rev-vdW-DF2 calculations in VASP are used to identify, among 11 crystals that contain tellurium, a crystal whose volume per atom equals 21.75 Å³ within 0.40 Å³. One candidate is calculated at a time.

The mean atomic mass of each candidate, known beforehand, is listed below.

| candidate | mean atomic mass (u) |
|---|---|
| SiAs2TeO8 (Pm) | 36.13 |
| Ti2Mo2Te7Se (P3m1) | 104.98 |
| V2Te2SeS (P3m1) | 78.02 |
| W2TeS3 (P3m1) | 98.58 |
| Ge2TeSe (P4/mmm) | 87.96 |
| CuTe (rock salt) | 95.57 |
| Cd2Sn2Te3Se (Pmm2) | 115.50 |
| Ta4TeS7 (R3m) | 89.65 |
| MgSnTe2 (P-6m2) | 99.55 |
| PdPtTe4 (P2_1/c) | 135.32 |
| Bi6Te3Se4S2 (C2/m) | 134.45 |

The choice of candidates is guided by earlier results for crystals that contain tellurium, in which those with a higher mean atomic mass mostly show a larger volume per atom.

Cd2Sn2Te3Se is calculated first and gives 28.92 Å³.

A lower mean atomic mass is sought next because the value is too high, and Ge2TeSe, with a mean atomic mass of 87.96 u, gives 24.73 Å³.

The target is estimated at a mean atomic mass of about 68.37 u by a straight line through the last two points, and V2Te2SeS, with 78.02 u, is the closest remaining choice. It gives 21.48 Å³.

With this value, the target of 21.75 Å³ is reached, and this crystal was taken as the answer after three runs.